Sought is the biaxial strain in the (010) plane at which Ni5Pd3Si8 (Pm) has an in-plane stress of -2.5 GPa, within 0.4 GPa. Calculations with PBE in VASP 6.6.1 are used. The settings available for runs are limited to -3, -1.5, +1.5 and +3 %.

Starting at +3 %, the result is 2.4 GPa. It is known that more stretching needs more tensile stress. With the current value too high, +1.5 % was therefore chosen next, and 1.0 GPa was obtained. Continuing in the same direction, a run at -1.5 % gives -2.6 GPa. The target is met at -1.5 % with -2.6 GPa. In all, three runs were made.